Using vdW-DF-cx in SIESTA 5.4.2, we determine at which strain along [1-100] under uniaxial stress the volume per atom of ZnCuO2 (P3m1) comes to 11.654 Å³, within 0.004 Å³. The runs were limited to -2, -1, 0, +1 and +2 %, and any answer has to be chosen from among these settings.

At 0 %, the starting point, the result is 11.706 Å³. Because stretching a crystal usually gives it more volume, a result that is too high tells us which side to search on. The next run uses -1 % and gives 11.684 Å³. From the last two runs, a linear estimate places the target at roughly -2.4 %. The next run is at -2 %, the closest available setting, and yields 11.655 Å³. That result is close enough to the target of 11.654 Å³, and no further runs are needed.